Target for YPtSb (half-Heusler): a band gap of 0.497 eV, within 0.007 eV. I change the pressure and calculate each setting with PBEsol in VASP. The settings open to me are 0, 0.5, 1, 1.5 and 2 GPa, and nothing else.

The first run, at 0 GPa, gives 0.357 eV.

My starting point was already at the end of the range, and the result there was too low. That leaves only one direction to go, so the next run was 0.5 GPa, which gave 0.392 eV.

The last two runs, joined by a straight line, point to about 2.00 GPa. The closest I can take is 2 GPa, which gives 0.495 eV.

Good enough: the result is within tolerance, and I made three runs in total.

For the record, these are all the runs in the order they were made.

| pressure (GPa) | band gap (eV) |
|---|---|
| 0 | 0.357 |
| 0.5 | 0.392 |
| 2 | 0.495 |